**Looking through crystals with the zinc-blende structure for the right band gap**

We have 13 crystals with the zinc-blende structure and want one whose band gap is 0.384 eV, give or take 0.070 eV. The band gap is calculated with WC in FLEUR MaX-R8.1, one candidate at a time. Before these calculations, we relaxed all structures with PBEsol.

For guidance we have the mean atomic mass of all candidates, as follows:

```
candidate  mean atomic mass (u)
CuSe                         71
HgSe                        140
HgS                         116
CuS                          48
GaP                          50
BeTe                         68
MnTe                         91
SiC                          20
ZnTe                         96
AlN                          20
GaAs                         72
HfC                          95
GaSb                         96
```

Previous calculations on crystals with the zinc-blende structure show a pattern: where the mean atomic mass is higher, the band gap is mostly smaller. This steers our choice. First up is HfC, with a band gap of 0.199 eV. The result is below the target, so the next pick has a lower mean atomic mass. That is MnTe, with 91 u, and it gives 0.000 eV. For MnTe the result moved away from the target, which shows that the mean atomic mass alone does not settle it. The search continues. To bring the value up to the target, we chose a crystal with a lower mean atomic mass, namely GaAs at 72 u. The result is 0.353 eV. That matches the target of 0.384 eV, so this crystal is our answer and the search is done.